**Finding a target lattice parameter a among crystals of space group P3m1 that contain arsenic**

This page records a search among 10 crystals of space group P3m1 that contain arsenic for a lattice parameter a of 4.54 Å, within 0.03 Å. Each candidate is calculated in turn with PBE+D3(BJ) in CP2K 2026.2. For each candidate, the mean atomic mass is known beforehand. These values are listed here.

```
candidate  mean atomic mass (u)
Hg2AsI                   150.75
In4Sb3As                 112.44
GaIn2AsP2                 72.71
Ga2AsP                    61.34
In2AsP                    83.88
Al2AsP                    39.96
Cu2AsCl                   59.37
GaInAsN                   68.37
GaIn2AsN2                 67.05
AlInSbAs                  84.62
```

The candidates were chosen with the help of a trend seen in earlier results for crystals of space group P3m1 that contain arsenic: where the mean atomic mass is higher, the lattice parameter a is mostly larger as well.

A first calculation for GaIn2AsP2 yields 4.13 Å. Since the value is too low, a higher mean atomic mass is looked for. In4Sb3As (112.44 u) is chosen and gives 4.55 Å. The target of 4.54 Å is met within the tolerance, so this crystal is the one that was looked for.